We want to find, among 8 crystals of space group Cm that contain nitrogen, a crystal whose density is 2.412 g/cm³, allowing 0.060 g/cm³. The density is calculated for one candidate after another with rev-vdW-DF2 in VASP.

We already know the mean atomic mass of all candidates, as follows.

| candidate | mean atomic mass (u) |
|---|---|
| GaB4As2N3 | 30.48 |
| Al3B3PN5 | 17.87 |
| GaB3AsN3 | 27.39 |
| InB5N6 | 21.08 |
| AlBPN | 20.69 |
| InB4As2N3 | 34.99 |
| AlB4PN4 | 15.72 |
| AlB4As2N3 | 26.21 |

In earlier results for crystals of space group Cm that contain nitrogen, the mean atomic mass and the density mostly rise together: a higher mean atomic mass tends to come with a higher density. This informs which candidate we take.

1. First we calculate GaB3AsN3 and obtain 3.745 g/cm³.
2. We are above the target, so we move to a lower mean atomic mass and take AlB4PN4 (15.72 u). The result is 2.319 g/cm³.
3. The straight line through the two most recent results meets the target at a mean atomic mass near 16.48 u. So Al3B3PN5 is next, at 17.87 u, and it gives 2.446 g/cm³.

This is the crystal we were looking for, and the search ends here.